Task: find the strain along [0001] under uniaxial stress at which the minimum direct gap of MgBe2N2 (P-3m1) reaches 7.28 eV, within 0.02 eV. Calculations use PBE0 in VASP. The crystal structures were relaxed with PBEsol beforehand. The search is confined to -1, -0.5, 0, +0.5 and +1 %, since runs are possible at these settings only.

A first run at 0 % gives a value of 7.19 eV. Below target. A run at +0.5 % is added to determine the direction and returns 7.09 eV. A straight line through the two latest points meets the target near -0.45 %, so -0.5 % is chosen. Result: 7.29 eV. This is within tolerance of the target, and the search ends.